Search over 11 crystals that contain chlorine for a formation energy of -0.624 eV/atom, to within 0.060 eV/atom. Calculations: PBEsol in CP2K, one crystal at a time.

Mean nearest-neighbour distance for each candidate, from earlier calculations:

```
candidate           mean nearest-neighbour distance (Å)
KH2Br2ClO (Pc)                                     1.83
CsRbSnPbCl6 (P2/m)                                 2.95
ZnCl2 (Pnnm)                                       2.39
Cs4GaPCl12 (R-3m)                                  2.53
SrMgCl4 (P4/mmm)                                   2.83
Ca6AsPCl6 (P4/mmm)                                 2.83
CsRbIn2Cl6 (F-43m)                                 2.84
Ag3Cl2F (I4/mmm)                                   2.44
Cs2TeBr3Cl3 (Fmm2)                                 2.90
KClO4 (P4_2/nmc)                                   1.73
KYCd2Cl8 (Cm)                                      2.60
```

Earlier results for crystals that contain chlorine show that those with a larger mean nearest-neighbour distance mostly have a lower formation energy. Used this to choose the next candidate.

1. Started with Cs2TeBr3Cl3. Its formation energy comes out at -1.337 eV/atom.
2. Too low, so next a crystal with a smaller mean nearest-neighbour distance: ZnCl2 (mean nearest-neighbour distance 2.39 Å), which gives -1.124 eV/atom.
3. That is below the target. Moved to a smaller mean nearest-neighbour distance with KH2Br2ClO, at 1.83 Å. Result: -1.102 eV/atom.
4. The value is too low, so the next pick has a smaller mean nearest-neighbour distance. KClO4, with 1.73 Å, gives -0.626 eV/atom.

Match found: this is the crystal that was looked for. Search closed.